There are 12 crystals of space group P2/m to choose from, and the goal is a net spin moment per atom of 0.459 μB within 0.010 μB. Candidates are calculated in turn with r2SCAN in VASP. The crystal structures were relaxed with rev-vdW-DF2 beforehand, and these calculations use those geometries. Earlier calculations give the density of states near the Fermi level for every candidate, listed below.

```
candidate,DOS within 0.2 eV of the Fermi level (states/eV per atom)
CrPtSe4,0.387
TiCrS4,0.348
HfVTe2S2,0.419
CrPtTe4,0.335
HfVTe4,0.344
CrPtS4,0.383
NbFeS4,0.390
TaCrTe4,0.262
VPtS4,0.416
ReSnSe4,0.413
NbFeTe4,0.570
NbFeSe4,0.549
```

Among crystals of space group P2/m, a higher density of states near the Fermi level has mostly gone with a smaller net spin moment per atom in earlier results, so the next candidate is chosen accordingly. I started with NbFeSe4 and got a net spin moment per atom of 0.352 μB. The last result lies below the target. Going to a lower density of states near the Fermi level, the choice is HfVTe2S2 with 0.419 states/eV per atom, giving 0.216 μB. Against the rule of thumb, HfVTe2S2 took the value further from the target. Clearly the density of states near the Fermi level does not decide everything, and the search continues. Since the value falls short, a candidate with a lower density of states near the Fermi level comes next. That is TaCrTe4 (0.262 states/eV per atom), which gives 0.461 μB. That is within the tolerance, so this crystal is the one being looked for.